For Na3LiZn2S4 (Imm2), the volume per atom depends on the strain along [100] under uniaxial stress. Runs with PBE in SIESTA are used to find where it equals 21.09 Å³, within 0.02 Å³. The settings open to calculation are 0, +0.8, +1.6 and +2.4 %.

The search starts at 0 %, where the value is 20.77 Å³. At this stage the value is too low. Because stretching a crystal usually gives it more volume, the search moves to +1.6 %. The result is 20.99 Å³. The last two runs define a straight line. It meets the target at roughly +2.33 %, so the next run is at +2.4 %. The value is 21.10 Å³. The result falls within the tolerance around the target. The search is complete after three runs.